We want to find the biaxial strain in the (001) plane at which CsBr2F (P4/mmm) has a mean nearest-neighbour distance of 2.5773 Å, give or take 0.0010 Å. To find it, we run AM05 in SIESTA 5.4.2. We can only run the calculation at a fixed set of settings, namely 0, +1, +2 and +3 %.

At 0 %, the first calculation comes out at 2.5707 Å. The current value is too low. It is known that stretching a crystal usually moves its atoms apart. Following that, the next setting is +1 %, with a result of 2.5778 Å. Since this is within the tolerance of the target value, there is no need for another run. Interpolating between the runs, we'd hit exactly 2.5773 Å at about +0.93 %.